This part records a search among 12 crystals that contain silicon for a minimum direct gap of 7.17 eV, within 0.30 eV. Each candidate was calculated on its own with HSE06 in VASP. The geometries were relaxed with PBE in a separate step before I ran these calculations.

The mean atomic mass of each candidate was already known. I list it below.

| candidate | structure | mean atomic mass (u) |
|---|---|---|
| TiSi3O8 | Immm | 21.7 |
| SiGe7 | P3m1 | 67.1 |
| LuNbSi2O8 | I-4m2 | 37.7 |
| ZrSi2Ge3 | P3m1 | 60.9 |
| SiO2 | Pna2_1 | 20.0 |
| HfSiO4 | P-4m2 | 45.1 |
| SiO2 | P6_3/mmc | 20.0 |
| Si5GeSn2 | Cmm2 | 56.3 |
| Si8GeSn | R3m | 41.6 |
| Si2CO6 | C2 | 18.2 |
| Si2Ge | C2/c | 42.9 |
| LaScSi2O7 | C2 | 32.0 |

I chose candidates using a trend from earlier results for crystals that contain silicon. Within this group, a higher mean atomic mass is mostly accompanied by a smaller minimum direct gap. I calculated Si5GeSn2 first. The result was 0.71 eV. The result was below the target, so the next run was SiO2 (Pna2_1), with its lower mean atomic mass of 20.0 u. It gave 7.45 eV. This crystal is the one I was looking for, so the search ends here.